The question is at which pressure the change in volume per atom of ZnO (wurtzite) reaches −4.93 %, within 0.20 %. Calculations with Tersoff in LAMMPS answer it. Calculations can be performed at 2, 4, 6 and 8 GPa and at no other setting.

A first run at 6 GPa gives −3.72 %. The result lies above the target. The direction of change is not yet known. A second run follows at 4 GPa. It gives −2.56 %.

The last two results define a straight line. It meets the target near 8.1 GPa. The next run is at 8 GPa, the nearest available setting, and gives −4.81 %. This matches the target of −4.93 % closely enough. The search ends.